The biaxial strain in the (10-10) plane is sought at which AlN (wurtzite) has a density of 3.445 g/cm³, within 0.008 g/cm³, using calculations with r2SCAN in VASP. Runs could be performed at -3.6, -2.4, -1.2 and 0 % and at no other settings.

The initial run at 0 % yields 3.277 g/cm³. The value so far is too low. Since stretching a crystal usually lowers its density, the next setting is -2.4 %, which gives 3.389 g/cm³. By a linear estimate from the last two runs, the target lies at about -3.6 %. The nearest setting, -3.6 %, yields 3.446 g/cm³. With this value inside the tolerance, no further runs are needed.